## Search over biaxial strain in the (0001) plane for a target density of W4Se3S5 (P3m1)

It is to be determined at which biaxial strain in the (0001) plane the density of W4Se3S5 (P3m1) is 8.35 g/cm³, with a tolerance of 0.01 g/cm³. PET-MAD-S 1.6+D3(BJ) calculations in UPET 0.3.1 are used for this. Runs are possible at -1.5, -1, -0.5 and 0 % and at no other settings.

A first run was made at 0 %, giving 8.28 g/cm³.

It is known that stretching a crystal usually lowers its density. As the current value is too low, −0.5 % is chosen for the next run, and a value of 8.35 g/cm³ is obtained.

As the target is reached within the tolerance, the search is stopped. Two runs were made in all.